Target volume per atom of Cd2HgSeS2 (P3m1): search over the pressure

The volume per atom of Cd2HgSeS2 (P3m1) is to be brought to 25.33 Å³, within 0.04 Å³, by choosing the pressure. Calculations use AM05 in Quantum ESPRESSO 7.5. Only the settings 0, 0.5, 1, 1.5 and 2 GPa are available for calculation.

A first calculation at 0 GPa gives 26.21 Å³.

The last result was too high. The relevant physical fact is that pressure lowers the volume per atom. Accordingly, 0.5 GPa was chosen next. This run gave 25.98 Å³.

A linear estimate gives about 1.91 GPa. The nearest setting that can be used is 2 GPa. It gives 25.36 Å³.

This run at 2 GPa gives 25.36 Å³, which meets the target of 25.33 Å³. The search took three runs.